A search was made among 8 crystals of space group Pbcn for a bulk modulus of 308.54 GPa, within 3.00 GPa, with each candidate calculated in turn using PBEsol in the unnamed plane-wave code.

Previously calculated values of the mean nearest-neighbour distance for the candidates were as follows.

| candidate | mean nearest-neighbour distance (Å) |
|---|---|
| Al2O3 | 1.864 |
| Y2O3 | 2.223 |
| MgF2 | 1.973 |
| Sc2O3 | 2.058 |
| SiO2 | 1.769 |
| SnO2 | 2.041 |
| In2O3 | 2.143 |
| NbAlO4 | 1.887 |

Earlier results for crystals of space group Pbcn showed that those with a larger mean nearest-neighbour distance mostly had a lower bulk modulus, and this guided the choice of candidates. The first candidate was NbAlO4, whose bulk modulus came out as 241.82 GPa. The value lay below the target, so the search moved to a smaller mean nearest-neighbour distance. For SiO2, with 1.769 Å, the calculation gave 309.44 GPa. This crystal satisfied the requirement of 308.54 GPa, and the search closed after two runs.